## Finding the share of Nb replaced by In that gives Nb (bcc) a chosen volume per atom

Using UPET with PET-OMAD-S, we search for the share of Nb replaced by In at which the volume per atom of Nb (bcc) equals 19.16 Å³ to within 0.30 Å³. For this question, results are available only for 0, 25, 50, 75 and 100 %.

The first run, at 100 %, gives 25.83 Å³.

Too high at the first, end-of-range setting. That leaves settings on one side only. The next, 50 %, gives 19.14 Å³. This is within the tolerance, so the search ends here.